We want the pressure at which AlGa (P4/mmm) has a lattice parameter c of 3.86 Å, with a tolerance of 0.01 Å. Each run is an rVV10 calculation in VASP. The available settings are 0, 2, 4, 6 and 8 GPa. Values between them cannot be run.

Starting at 0 GPa, the calculation gives 3.97 Å. The next run uses 4 GPa and gives 3.89 Å. This choice follows from two facts: the value so far is too high, and pressure usually shortens the lattice parameters. A straight line through the last two runs reaches the target at about 5.5 GPa. The nearest available setting is 6 GPa, and it gives 3.86 Å. This result is within the tolerance, and the search ends after three runs.

All runs from this section are collected in the following table, in the order they were carried out.

| pressure (GPa) | c (Å) |
|---|---|
| 0 | 3.97 |
| 4 | 3.89 |
| 6 | 3.86 |